# Matching a set elastic constant C12: survey of crystals of two elements

This memo sets out a search among 9 crystals of two elements for an elastic constant C12 of 150.8 GPa within 6.0 GPa, calculating one candidate at a time with rSCAN in GPAW.

For each candidate, the volume per atom from previous calculations is tabulated below.

```
candidate    structure  volume per atom (Å³)
TlBr         rock salt                 37.04
PbTe         rock salt                 34.85
BaSe         rock salt                 36.92
BaS          rock salt                 33.30
AlNi         CsCl type                 11.75
CuBr       zinc blende                 22.79
RbI          rock salt                 50.67
InAs       zinc blende                 28.41
AlN          rock salt                  8.23
```

Among crystals of two elements, a larger volume per atom has generally gone with a lower elastic constant C12 in earlier results, and the search is steered accordingly.

The first calculation, for InAs, yields 44.1 GPa. Next comes AlN, chosen for its smaller volume per atom of 8.23 Å³ because the last result was too low, and it yields 182.4 GPa. The last two results, joined by a straight line, point to a volume per atom of about 12.84 Å³. AlNi, with 11.75 Å³, is the closest remaining candidate and gives 151.6 GPa. That identifies the crystal sought. The search is complete after three runs.